At which strain along [11-20] under uniaxial stress does the band gap of BN (wurtzite) reach 5.681 eV, within 0.020 eV? Answered by r2SCAN calculations in Quantum ESPRESSO. Before these runs, each structure was relaxed with PBEsol. Runs are possible only at -3, -2, -1 and 0 %.

Run 1, at -3 %, gives 5.468 eV.

With the first run at an end of the range and its value too low, only one direction is left. Running -1 % gives 5.681 eV. This is within tolerance, and the search ends after two runs.